For SrTa2Bi2O9 (I4/mmm), the biaxial strain in the (001) plane is varied until the band gap is within 0.006 eV of 2.545 eV. The runs use r2SCAN in VASP. Only the following settings can be computed: -3, -2, -1 and 0 %.

The initial run is at 0 %. It gives 2.667 eV. The first run used the setting at one end of the range. Its value was too high. Only settings on one side are left, so −1 % is next. It gives 2.665 eV. Moving further in the same direction to −3 % gives 2.548 eV. This meets the target within the tolerance. The search ends after three runs.